## Effective electron mass across crystals of space group Amm2: a search for a target value

Which of 12 crystals of space group Amm2 has an effective electron mass of 0.565 mₑ, within 0.020 mₑ? We calculate the effective electron mass candidate by candidate with r2SCAN in VASP.

The table below lists the minimum direct gap of each candidate from earlier calculations.

```
candidate     minimum direct gap (eV)
AlGa3SbAs3                        0.7
Li8ZrSnO8                         3.9
Mg2Cd2TeSeS2                      1.6
Al5GaN6                           3.4
CaTi2PbO6                         3.0
HfCd2Cu4SnS8                      0.7
Cd2Pb2TeSeS2                      1.2
ZrHfGe2O8                         1.7
Ga3AlN4                           2.7
MgCd3S4                           2.0
K3Ta2NbB2O12                      3.0
Ba2SrTi3O9                        2.8
```

Among crystals of space group Amm2, a larger minimum direct gap mostly goes with a larger effective electron mass, according to earlier results. We use this to pick the next candidate.

1. The first candidate is Mg2Cd2TeSeS2, and its effective electron mass comes out as 0.197 mₑ.
2. Since the result is too low, we go to a larger minimum direct gap: Al5GaN6, at 3.4 eV, gives 0.318 mₑ.
3. This is too low, so we take a crystal with a larger minimum direct gap next: Li8ZrSnO8, whose minimum direct gap is 3.9 eV. It gives 0.714 mₑ.

The search ends here without a match. The results so far and the search rule place the wanted minimum direct gap between 3.4 eV and 3.9 eV, but none of the untried candidates falls in that range. The closest value comes from Li8ZrSnO8, at 0.714 mₑ.